We want to find, among 13 crystals of three elements, a crystal whose lattice thermal conductivity at 300 K is 17.89 W/(m K), allowing 1.00 W/(m K). The lattice thermal conductivity at 300 K is calculated for one candidate after another with PET-OMat-S in UPET 0.3.1.

Earlier calculations give the transverse speed of sound of each candidate, as listed below.

```
candidate	transverse speed of sound (km/s)
Al2In3P5 (I-4m2)	3.116
Ag2GeTe3 (Cmc2_1)	1.425
In6SbP5 (P3m1)	2.345
In2Se2S (Imm2)	1.630
KIrS2 (P-3m1)	2.598
HfPdGe (half-Heusler)	2.284
Al3P2N (Imm2)	4.682
CdAl2O4 (spinel)	3.796
Ag2SiTe3 (Cmc2_1)	1.518
Ga2InSb3 (Imm2)	2.097
CdP2O6 (P-31m)	3.981
Zn4SeS3 (P-43m)	2.741
Mg3ZnSe4 (P-43m)	2.268
```

Earlier results for crystals of three elements show that those with a higher transverse speed of sound mostly have a higher lattice thermal conductivity at 300 K, and this guides the choice.

Our first choice is Al2In3P5. The result is 24.74 W/(m K). Since the value is too high, we pick a candidate with a lower transverse speed of sound. That is In6SbP5, at 2.345 km/s, which yields 8.64 W/(m K). From a linear estimate based on the last two results, the target lies at a transverse speed of sound of about 2.788 km/s. The nearest remaining candidate, Zn4SeS3 with 2.741 km/s, gives 17.36 W/(m K). This is the crystal we were looking for, and the search ends here.